Aim of this experiment: find the thickness of a film with (110) faces that brings the density of states near the Fermi level of MoSiGe (I4mm) to 0.71 states/eV per atom (tolerance 0.01 states/eV per atom). Method: LDA, as implemented in CP2K 2026.2. We took the crystal structures from an earlier relaxation with PBEsol. Each run must use one of the settings 4.6, 6.9, 9.2 and 11.5 Å. Other settings are not available.

The starting point is 11.5 Å, with a result of 0.53 states/eV per atom. The first run used a setting at one end of the available range, and its result came out too low. Only settings on one side are left to try, so the next run uses 9.2 Å. It gives 0.54 states/eV per atom. The last step went the right way but not far enough. We go further, to 6.9 Å, and obtain 0.70 states/eV per atom. The result is within the tolerance, which completes the search. In total we made three runs.